Which biaxial strain in the (010) plane gives TiSiN2O (Cc) the minimum direct gap I want

I wanted the biaxial strain in the (010) plane at which TiSiN2O (Cc) has a minimum direct gap of 2.292 eV, to within 0.010 eV. To find it, I ran LDA in Quantum ESPRESSO. I used structures that had already been relaxed with r2SCAN. I have -1.2, 0, +1.2 and +2.4 % to choose from when setting up runs, and nothing in between.

Starting at −1.2 %, I get 2.482 eV. The next run uses +1.2 % and gives 2.364 eV. I chose it because the first run, made at the extreme setting, gave a result that was too high, so only settings on one side were left. A straight line through the last two runs reaches the target at about +2.7 %. The nearest setting available is +2.4 %, which gives 2.288 eV. That is close enough to 2.292 eV, so I ended the search here.